Calculations with MACE-MPA-0 in MACE, made for one candidate at a time, are to find which of 11 crystals of three elements has a volume per atom of 16.22 Å³, within 0.70 Å³. For all candidates, the mean atomic mass is known beforehand. It is listed below.

| candidate | mean atomic mass (u) |
|---|---|
| Al5Sb2P3 (R3m) | 47.14 |
| MnNiSb (half-Heusler) | 78.46 |
| Si3Ge3N8 (P31c) | 29.59 |
| In5Sb2As3 (I-4m2) | 104.24 |
| Hg2TeSe (Amm2) | 151.94 |
| Ti3CoSi4 (Pm) | 39.36 |
| YBiSe2 (P4/mmm) | 113.96 |
| SiGeO4 (Ima2) | 27.45 |
| Co2Pd5Pt (Pm) | 105.63 |
| TiRu3O8 (C2/m) | 39.92 |
| Ti2Si3Ge (C2) | 42.10 |

Previous results for crystals of three elements show mean atomic mass and volume per atom rising mostly together, those with a higher mean atomic mass having a larger volume per atom. This guides the selection. The first candidate is YBiSe2, whose volume per atom comes out as 26.94 Å³. To bring the value down, a crystal with a lower mean atomic mass is needed. Al5Sb2P3, with 47.14 u, gives 23.90 Å³. Too high a result calls for a lower mean atomic mass. The choice falls on Si3Ge3N8, whose mean atomic mass is 29.59 u, and it gives 11.60 Å³. The last two results, joined by a straight line, point to a mean atomic mass of about 36.18 u. The next candidate is Ti3CoSi4, whose mean atomic mass of 39.36 u comes closest, and it gives 13.88 Å³. A straight line through the last two results suggests a mean atomic mass near 49.39 u. Ti2Si3Ge, at 42.10 u, is the nearest remaining candidate and yields 14.53 Å³. Taken together, the results and the rule that guided the search place the wanted crystal at a mean atomic mass between 42.10 u and 47.14 u. None of the candidates not yet computed falls in this interval, so the search ends without a match. The closest result is that of Ti2Si3Ge, at 14.53 Å³.